Among 10 crystals of space group P3m1 that contain antimony, the one with an effective hole mass of 0.18 mₑ is to be found, to within 0.01 mₑ. The candidates are calculated one at a time in GPAW with PBEsol. The minimum direct gap of each candidate is known from earlier calculations and is listed in the following table.

| candidate | minimum direct gap (eV) |
|---|---|
| LaAlGaSb3 | 0.4 |
| Al4Sb2AsP | 0.3 |
| B3BiSbAs | 0.5 |
| AlBSbP | 1.1 |
| Al6SbAs5 | 0.8 |
| NaSbTeSe | 0.3 |
| Al4SbAs3 | 0.6 |
| NaLi5Sb2 | 1.4 |
| Al5InSb4As2 | 0.3 |
| B3SbAsP | 1.6 |

Earlier results for crystals of space group P3m1 that contain antimony show that those with a larger minimum direct gap mostly have a larger effective hole mass. This is used to guide the choice of the next candidate.

A value of 0.08 mₑ is obtained for NaSbTeSe, the first candidate. This result is too low, so a crystal with a larger minimum direct gap is chosen next: Al4SbAs3, whose minimum direct gap is 0.6 eV. It gives 0.26 mₑ. From the last two results, a straight line suggests a minimum direct gap of about 0.5 eV. The candidate closest to this is B3BiSbAs, with 0.5 eV, and a value of 0.20 mₑ is found. A straight line through the last two results puts the target at a minimum direct gap of about 0.5 eV. Of the remaining candidates, LaAlGaSb3 comes nearest, with 0.4 eV, and gives 0.18 mₑ. With this crystal the target is reached, so no further candidates need to be calculated.